Calculations with PBE in VASP, one candidate at a time, are to find which of 11 crystals of space group Fmmm has a volume per atom of 13.19 Å³ within 0.10 Å³.

The mean atomic mass of each candidate is already known and is listed below.

<table>
<tr><th>candidate</th><th>mean atomic mass (u)</th></tr>
<tr><td>Ga2Pd3Pt3</td><td>130.5</td></tr>
<tr><td>La3Ni8B4C2</td><td>56.1</td></tr>
<tr><td>NbW2Si6</td><td>69.9</td></tr>
<tr><td>W2MoSi6</td><td>70.2</td></tr>
<tr><td>Ba3Co8B6</td><td>55.8</td></tr>
<tr><td>La2Ni2Rh3C4</td><td>68.4</td></tr>
<tr><td>W2Si3</td><td>90.4</td></tr>
<tr><td>Sr3Co8C6</td><td>47.4</td></tr>
<tr><td>SrCo2CO</td><td>46.7</td></tr>
<tr><td>TiMo4</td><td>86.3</td></tr>
<tr><td>CsGeI2Br</td><td>107.8</td></tr>
</table>

Earlier results for crystals of space group Fmmm show that those with a higher mean atomic mass mostly have a larger volume per atom. The choice of candidate follows this rule.

For TiMo4, the first candidate, the volume per atom comes out as 15.86 Å³.

Since the result is too high, W2MoSi6 is taken next, with its lower mean atomic mass of 70.2 u. It gives 13.65 Å³.

A linear estimate from the last two results places the target near a mean atomic mass of 66.8 u. The closest remaining candidate is La2Ni2Rh3C4 (68.4 u), which gives 13.23 Å³.

With this value inside the tolerance, the search is complete after three runs.